Which of 9 crystals of four elements has a minimum direct gap of 2.229 eV, to within 0.100 eV? Candidates are calculated one after another with GLLB-SC in GPAW. The calculations start from structures that had already been relaxed at the r2SCAN level. The values of the mean atomic mass, known beforehand for all candidates, are given in the table below.

| candidate | structure | mean atomic mass (u) |
|---|---|---|
| Zn3PbTe2Se2 | Pm | 102.06 |
| Sn4Pb2Se5S | Cm | 109.68 |
| Zr2HfGeO8 | Cm | 46.80 |
| K2Hg3Ge2S8 | C2 | 72.11 |
| TlPbI2Br | Pmmm | 149.06 |
| Pb7Te3Se3S | Cm | 150.16 |
| ZnPbSeS | Pmm2 | 95.90 |
| SrGaSnH | P3m1 | 69.27 |
| Zn2SiSnO6 | R3 | 37.35 |

Previous results for crystals of four elements suggest that the minimum direct gap is mostly smaller when the mean atomic mass is higher, and the candidates are chosen accordingly. For the first candidate, K2Hg3Ge2S8, the calculation yields 3.319 eV. That is too high, so the next candidate has a higher mean atomic mass: ZnPbSeS, at 95.90 u. It gives 2.174 eV. With this result inside the tolerance, the crystal sought has been found after two runs.